A density of 6.35 g/cm³, within 0.20 g/cm³, is the target for a search among 9 crystals of three elements. Each candidate is calculated in turn with PBE in VASP 6.6.1. Known values of mean atomic mass for all candidates are given in the following table.

| candidate | structure | mean atomic mass (u) |
|---|---|---|
| In4P3Cl3 | Cm | 65.9 |
| Nd2Hf2O7 | Fd-3m | 68.9 |
| BaZrO2 | R3m | 65.1 |
| Zn4Se3O | P-43m | 64.3 |
| Ag3AsS3 | R3c | 70.7 |
| MgNb2O6 | P-42_1m | 34.0 |
| Sc5Al3N8 | P3m1 | 26.1 |
| Ge5SnN8 | I-4 | 42.4 |
| GaFe6Pt | P4/mmm | 75.0 |

Earlier results for crystals of three elements show that those with a higher mean atomic mass mostly have a higher density. For crystals of three elements, this is used to guide the choice. The density of In4P3Cl3, taken first, comes out as 4.06 g/cm³. A higher mean atomic mass is sought because the last value is too low. The candidate GaFe6Pt (75.0 u) is taken and gives 9.97 g/cm³. A straight-line estimate through the last two results gives a mean atomic mass of about 69.4 u. The nearest remaining candidate, Nd2Hf2O7 at 68.9 u, yields 8.27 g/cm³. From the results so far and the rule guiding the search, a mean atomic mass between 65.9 u and 68.9 u is indicated for the wanted crystal. No untried candidate falls in this range, and the search is ended after three runs. The closest result was obtained for Nd2Hf2O7, with 8.27 g/cm³.